Search among crystals of four elements for a target maximum zone-centre phonon frequency without LO shift

This section describes a search among 11 crystals of four elements for a maximum zone-centre phonon frequency without LO shift of 781.4 cm⁻¹, with a tolerance of 30.0 cm⁻¹. Calculations are performed with AM05 in SIESTA 5.4.2, one candidate at a time.

For each candidate, the mean nearest-neighbour distance obtained in earlier calculations is shown below.

| candidate | structure | mean nearest-neighbour distance (Å) |
|---|---|---|
| Rb3K3Cu2O2 | P-4m2 | 2.90 |
| Mg2TaAlO6 | Fm-3m | 2.03 |
| GaBSbAs | P3m1 | 2.27 |
| Ba2LaNbO6 | C2/m | 2.18 |
| CsLiWO4 | F-43m | 2.04 |
| AlGaIn2Sb4 | P-42m | 2.73 |
| Zn5TeSe2S2 | I-4m2 | 2.43 |
| Ba2TaAlO6 | Fm-3m | 2.15 |
| LaCuSO | P4/nmm | 2.37 |
| KMgScN2 | P-4m2 | 2.30 |
| SrZrAg2Sn2 | R3m | 2.81 |

Among crystals of four elements, earlier results show that the maximum zone-centre phonon frequency without LO shift is mostly lower where the mean nearest-neighbour distance is larger. The candidates are chosen with this in mind.

1. For AlGaIn2Sb4, the first candidate, the calculated maximum zone-centre phonon frequency without LO shift is 300.7 cm⁻¹.
2. A smaller mean nearest-neighbour distance is sought in the next candidate because the last result lies below the target. This leads to Ba2LaNbO6, with 2.18 Å, which gives 756.5 cm⁻¹.

This crystal is therefore accepted as the one looked for, and the search is concluded.